**Screening crystals of space group Imm2 for a target longitudinal speed of sound**

The target is a longitudinal speed of sound of 5.00 km/s, within 0.08 km/s, among 10 crystals of space group Imm2. The longitudinal speed of sound is obtained for one candidate at a time from PBEsol calculations in VASP.

The table below gives, for each candidate, the mean nearest-neighbour distance from earlier calculations.

| candidate | mean nearest-neighbour distance (Å) |
|---|---|
| Cd5TeSe2S2 | 2.587 |
| Na3PN2O6 | 1.611 |
| AlCuPt | 2.609 |
| Al2GaSb2As | 2.532 |
| Cd2Hg3Te4Se | 2.754 |
| AlIn2AsN2 | 2.075 |
| AlGa2As2P | 2.393 |
| Al2InAs3 | 2.482 |
| AlGa4As4P | 2.416 |
| CdHg2S3 | 2.535 |

In earlier results for crystals of space group Imm2, the mean nearest-neighbour distance and the longitudinal speed of sound mostly move in opposite directions: a larger mean nearest-neighbour distance goes with a lower longitudinal speed of sound. This is used to select candidates.

A first calculation for Cd5TeSe2S2 yields 3.69 km/s. The result lies below the target. Moving to a smaller mean nearest-neighbour distance, the next candidate is AlIn2AsN2, at 2.075 Å, and it gives 5.45 km/s. This is too high, so a crystal with a larger mean nearest-neighbour distance is taken next: AlGa2As2P, whose mean nearest-neighbour distance is 2.393 Å. It gives 5.53 km/s. For AlGa2As2P, the result deviates further from the target, which the rule of thumb does not predict. Factors other than the mean nearest-neighbour distance evidently contribute, and the search continues. As the value exceeds the target, the next candidate is chosen with a larger mean nearest-neighbour distance. This is Al2GaSb2As (2.532 Å), which yields 4.70 km/s. A straight line through the last two results puts the target at a mean nearest-neighbour distance of about 2.482 Å. Of those left, Al2InAs3 comes nearest (2.482 Å), and it gives 5.04 km/s. This crystal is therefore the one sought, and the search ends.